Biaxial strain in the (001) plane and the volume per atom of La3Al2FeO9 (P4/mmm)

The aim was to find the biaxial strain in the (001) plane at which the volume per atom of La3Al2FeO9 (P4/mmm) reached 11.679 Å³, within 0.020 Å³. Each run was a PET-OMat-S calculation in UPET. The calculations could be set up only at the following settings: 0, +0.8, +1.6 and +2.4 %.

The search began at 0 %, which gave 11.223 Å³. The last value was too low. The next setting, +1.6 %, was taken from the side indicated by the fact that stretching a crystal usually gives it more volume, and the run gave 11.524 Å³. The straight line through the two latest points met the target at about +2.42 %. At +2.4 %, the nearest available setting, the result was 11.682 Å³. The result matched the target of 11.679 Å³ within the tolerance, and no further runs were made.